To find the isotropic strain that gives HgSe (zinc blende) a pressure of -1.8 GPa (within 0.1 GPa), we ran a series of PBEsol calculations in the unnamed code. Keep in mind that the calculations are available at -3, -2.5, -2, -1.5, -1, -0.5, +0.5, +1, +1.5, +2, +2.5 and +3 % and at no other settings.

At +2.5 %, the result is -3.2 GPa.

At this point the result is too low. It is known that compressing the lattice raises the pressure. Following that, the next run uses +1 %, and the value there is -1.4 GPa.

From a linear estimate through the last two points, the target should be reached at roughly +1.33 %. Running at the nearest setting, +1.5 %, gives -2.1 GPa.

This search finds no acceptable setting. The results for the adjacent settings +1 % and +1.5 % lie on either side of -1.8 GPa, and both fall outside the tolerance. +1.5 % is closer, with -2.1 GPa. By linear interpolation, the target corresponds to roughly +1.29 %.